# Crystals of three elements screened for density

Among 14 crystals of three elements, one with a density of 4.62 g/cm³ (tolerance 0.30 g/cm³) is sought. Each candidate is calculated in turn at the PET-MAD-S 1.6 level in UPET.

The table below gives the mean atomic mass for each candidate.

```
candidate	structure	mean atomic mass (u)
AlIn5N6	P-4m2	57.1
ZrGeO4	Cmmm	38.0
TaMoN2	Pmm2	76.2
NbAlRu2	P4/mmm	80.5
Nb4CN2	I-4m2	58.8
ZrHf2N2	P2/m	95.2
Sc2CS	R3m	33.5
Ga3In2P5	R3m	59.4
LiCdPd2	Heusler	83.0
Al2In5N7	R-3m	51.9
Ta3VO10	Pmm2	53.8
Zn2AsI	P3m1	83.1
BiCl2F	P4/mmm	74.7
Sr3P2O8	R-3m	34.8
```

Earlier results for crystals of three elements show that those with a higher mean atomic mass mostly have a higher density. This guides the choice of candidates. The first candidate is ZrGeO4. Its density comes out as 5.69 g/cm³. Too high. Moving to a lower mean atomic mass, the next run is Sc2CS (mean atomic mass 33.5 u), with a result of 2.78 g/cm³. The linear estimate is a mean atomic mass of about 36.3 u. Among the candidates not yet calculated, Sr3P2O8 is closest with 34.8 u. It gives 4.53 g/cm³. The result matches the target, which identifies this crystal as the one sought and ends the search.